The goal is the pressure at which ScN (rock salt) has a mean nearest-neighbour distance of 2.2510 Å, to within 0.0010 Å. Each run uses PET-OMat-S in UPET. Calculations can be done for 0, 2, 4 and 6 GPa and for no other setting.

Start at 0 GPa. This gives 2.2591 Å. So far the result is too high. We know that pressure usually brings the atoms closer together. That points to 4 GPa, which gives 2.2443 Å.

A straight line through the last two runs reaches the target near 2.2 GPa. The nearest available setting is 2 GPa, which gives 2.2515 Å. Close enough to the target of 2.2510 Å. The search ends after three runs.